This search finds the biaxial strain in the (110) plane that gives Sr2ZrTiO6 (I4/m) a minimum direct gap of 2.73 eV, within 0.01 eV. Each run is an optB88-vdW calculation in CP2K. Structures come from a prior relaxation with PBE. The accessible settings are limited to -3, -1.5, 0, +1.5 and +3 %.

At 0 %, the first run yields 2.67 eV. Below the target, and with one run the way to go is unclear. The run at -3 % gives 2.79 eV.

The linear estimate from the last two runs is about -1.5 %. The closest setting available is -1.5 %, which gives 2.73 eV. That result meets the target of 2.73 eV within the tolerance. The search stops after three runs.